The task was to find a crystal with a minimum direct gap of 1.2 eV, within 0.1 eV, among 13 crystals of space group R-3m. Calculations used PBEsol in CP2K, one crystal after another. Before these calculations, the structures were relaxed with r2SCAN. The mean atomic mass did not need calculating. It was known for all candidates, as follows.

```
candidate,mean atomic mass (u)
Sr3Nb2O8,44.36
HfSnO4,60.20
BaMgC2O6,28.17
KPt2S3,87.57
Y4HfGe3O14,44.36
Sr3Ta2O8,57.90
Y4Zr3HfO14,46.90
KLuS2,69.55
Ge3Sn3N8,49.01
Cs2O,93.94
RbPt2S3,95.30
HfTiO4,48.39
LiAuBr2,90.93
```

Among crystals of space group R-3m, a higher mean atomic mass had mostly gone with a smaller minimum direct gap in earlier results. We used this to choose.

A first calculation on Y4Zr3HfO14 gave a minimum direct gap of 2.9 eV. That was too high. So a crystal with a higher mean atomic mass came next: KLuS2, with 69.55 u. It gave 3.0 eV. This time the rule of thumb failed. KLuS2 was further from the target. So mean atomic mass was not all that counted, and we continued. Since the value is too high, the next candidate is RbPt2S3, whose mean atomic mass is higher (95.30 u). Result: 1.2 eV. This was the crystal we were looking for. The search stopped.